For a set of 13 crystals of space group R3m, the task is to find one with an effective electron mass of 0.34 mₑ, within 0.03 mₑ. Candidates are calculated one by one with LDA in SIESTA. Before these calculations, the structures were relaxed with a different method, PBE+D3(BJ). The minimum direct gap of each candidate is known from earlier calculations and is listed in the table below.

| candidate | minimum direct gap (eV) |
|---|---|
| LiInPI | 0.9 |
| ScSbTeSe2 | 0.7 |
| MoTeSe | 1.4 |
| ScAlTeSe2 | 1.4 |
| ZrHfI2N2 | 1.8 |
| GaInSeS | 0.6 |
| WSeS | 1.8 |
| LiYPCl | 2.2 |
| TaNbMo2O11 | 2.2 |
| WMoS4 | 1.6 |
| InBi3Se3S3 | 0.4 |
| ZnSnSe2 | 0.8 |
| GaIn3Se2S2 | 0.4 |

The next candidate was chosen using a trend from earlier results for crystals of space group R3m: a larger minimum direct gap mostly goes with a larger effective electron mass. We start with GaIn3Se2S2, which gives an effective electron mass of 0.09 mₑ. The value lies below the target. The next candidate, LiInPI, has a larger minimum direct gap of 0.9 eV and gives 0.40 mₑ. From a straight line through the last two results, the target should lie at a minimum direct gap of about 0.8 eV. ZnSnSe2, at 0.8 eV, is the nearest of those left and gives 0.33 mₑ. The result matches the target of 0.34 mₑ within the tolerance, so this crystal is the one sought.